Target: a lattice parameter c of 11.45 Å, within 0.10 Å, among 8 crystals of space group I4mm that contain tungsten. Candidates are computed one by one using vdW-DF in SIESTA. Candidates and their mean atomic mass, known beforehand:

```
candidate,mean atomic mass (u)
Ti2NiCu3W2,89.09
VWO5,44.97
HfWO5,63.19
Ti2Cu3IrW2,105.78
NbWO5,50.96
Ti2CoCu3W2,89.12
Ti2Cu3RuW2,94.39
TiWO5,44.53
```

The choice is guided by earlier results for crystals of space group I4mm that contain tungsten: where the mean atomic mass is higher, the lattice parameter c is mostly larger.

We start with VWO5, which gives 8.94 Å. Below the target, hence Ti2Cu3RuW2 next, whose mean atomic mass of 94.39 u is higher. Result: 11.94 Å. The last two results, joined by a straight line, suggest a mean atomic mass of roughly 86.32 u. The remaining candidate nearest to it, Ti2NiCu3W2 at 89.09 u, yields 11.49 Å. That matches 11.45 Å within tolerance, and this crystal is the one looked for, found after three runs.